# Searching among crystals of space group I-4m2 that contain sulfur for a particular band gap

Using r2SCAN in VASP, I searched 13 crystals of space group I-4m2 that contain sulfur for a band gap of 1.330 eV, within 0.070 eV, one calculation at a time.

The table below lists the formation energy for every candidate, taken from earlier calculations.

| candidate | formation energy (eV/atom) |
|---|---|
| Mg5Se2S3 | -1.575 |
| ZnCd2Se2S | -0.787 |
| Zn5TeSe2S2 | -0.814 |
| Hg5TeS4 | -0.176 |
| ZnCd2SeS2 | -0.813 |
| Cd4TeSeS2 | -0.572 |
| Mg3Hg2S5 | -1.064 |
| Pb4TeSeS2 | -0.592 |
| Cd5TeSe2S2 | -0.716 |
| Sc2GeTe2S2 | -1.141 |
| Ga2GeS4 | -0.384 |
| Zn3TeS2 | -0.787 |
| Hg5TeSe2S2 | -0.199 |

Among crystals of space group I-4m2 that contain sulfur, earlier results suggest that a higher formation energy mostly goes with a smaller band gap. That gave me a way to choose.

1. The search opens with Hg5TeSe2S2, whose band gap turns out to be 0.000 eV.
2. The result is below the target, so I picked Cd5TeSe2S2, whose formation energy is lower at -0.716 eV/atom. It gives 0.923 eV.
3. By a straight line through the last two points, the target should lie at a formation energy near -0.944 eV/atom. I chose Mg3Hg2S5 (-1.064 eV/atom) and got 1.371 eV.

With this, the search is over: this crystal is the one I was after.